The aim is to locate the pressure for which Li2S (antifluorite) has a Poisson's ratio of 0.244, accurate to 0.005, and Quantum ESPRESSO calculations at the PBEsol level serve this purpose. Only the settings 0, 3, 6 and 12 GPa are accessible to the calculations, which restricts the comparison to these points.

The opening run is made at 12 GPa and returns 0.284.

A value that is too high at the very end of the range leaves only the settings on one side to be tried, and the search accordingly moved to 6 GPa, where the result was 0.246. This lies within the tolerance, and the search ended there.